## Biaxial strain in the (001) plane as a handle on the strain normal to the plane of GaAs (zinc blende)

I looked for the biaxial strain in the (001) plane that brings the strain normal to the plane of GaAs (zinc blende) to 0.956 %, within 0.100 %, using PBE in VASP. We can only run at -1.5, -0.75, +0.75 and +1.5 %, which means the closest match among those is the best we can report.

At +1.5 %, the first calculation comes out at -1.230 %. As the value is too low and a crystal that is stretched in a plane usually gets thinner across it, the search shifts to -0.75 %. That run gave 0.625 %. Drawing a straight line through the last two results puts the target at roughly -1.15 %. The closest available setting, -1.5 %, gives 1.247 %. No setting hits the target here. -1.5 % and -0.75 % are neighbours, and 0.956 % lies between their results, but neither lands within the tolerance. The closest is -1.5 %, with 1.247 %. A straight line between the two results reaches 0.956 % at about -1.15 %.